Question: at which biaxial strain in the (001) plane does the maximum zone-centre phonon frequency without LO shift of TiO2 (rutile) reach 749.4 cm⁻¹, within 3.0 cm⁻¹? We answer this with PBE calculations in CP2K. Only the settings -1.5, -0.75, 0, +0.75 and +1.5 % are available for runs.

We start at 0 %. The result is 776.6 cm⁻¹. The result lies above the target. A second run at -0.75 % should show the direction. It gives 790.0 cm⁻¹.

Drawing a straight line through the last two results gives about +1.52 %. The next run is at +1.5 %, the nearest option. The result is 750.3 cm⁻¹. This matches 749.4 cm⁻¹ within the tolerance. No further runs are needed.